In this example we search 12 point defects in crystals that contain titanium for a defect formation energy of 10.29 eV, allowing 0.40 eV, and we calculate the defect formation energy of one candidate at a time with PBE in VASP.

The following table summarises the outward shift of the neighbours for all candidates, as obtained in earlier calculations.

\begin{tabular}{lrrr}
\hline
candidate & crystal structure & defect & mean outward shift of neighbours (Å) \\
\hline
Ti3Al2MoN2 & P3m1 & N vacancy (next to 3 Mo and 3 Ti), cell of 31 atoms & 0.0 \\
TiTa2C3 & P-3m1 & Ta vacancy, cell of 23 atoms & 0.0 \\
TiB2 & P6/mmm & Ti vacancy, cell of 23 atoms & 0.0 \\
TiWC2 & R-3m & W-on-Ti antisite, cell of 28 atoms & 0.0 \\
TiMnO3 & R3c & Mn vacancy, cell of 39 atoms & 0.1 \\
SrTi2PbO6 & Pmm2 & Ti vacancy, cell of 29 atoms & 0.3 \\
Zr3TiN4 & Pmmm & Ti vacancy, cell of 31 atoms & 0.1 \\
TiNbAl6 & C2/m & Al vacancy (next to 8 Al, 2 Nb and 2 Ti), cell of 23 atoms & 0.0 \\
TiGeO4 & Cmmm & Ge vacancy, cell of 23 atoms & 0.2 \\
Sr2TiNbO6 & I4/m & O vacancy (6-fold site), cell of 29 atoms & 0.0 \\
ZrHf2TiO8 & I-42m & Zr-on-Hf antisite, cell of 24 atoms & 0.0 \\
SrTiO3 & P4mm & O vacancy (4-fold site), cell of 39 atoms & 0.2 \\
\hline
\end{tabular}

Since earlier results for point defects in crystals that contain titanium mostly pair a larger outward shift of the neighbours with a higher defect formation energy, we can use the outward shift of the neighbours to steer the search among these candidates.

We start with the Ta vacancy in TiTa2C3, whose defect formation energy comes out as 5.20 eV.

Since the value is too low, the search turns to a larger outward shift of the neighbours, choosing the Mn vacancy in TiMnO3 (0.1 Å). It gives 1.19 eV.

The rule of thumb fails for the Mn vacancy in TiMnO3, whose result lies further from the target, and this reminds us that the outward shift of the neighbours is not the only influence. We carry on with the search. To raise the result, a candidate with a larger outward shift of the neighbours is selected: the Ti vacancy in SrTi2PbO6 (0.3 Å), giving 13.15 eV.

This is too high, so a crystal with a smaller outward shift of the neighbours is chosen next: the Ge vacancy in TiGeO4, with an outward shift of the neighbours of 0.2 Å. It gives 10.12 eV.

This crystal thus meets the target of 10.29 eV within the tolerance, and the search is complete after four runs.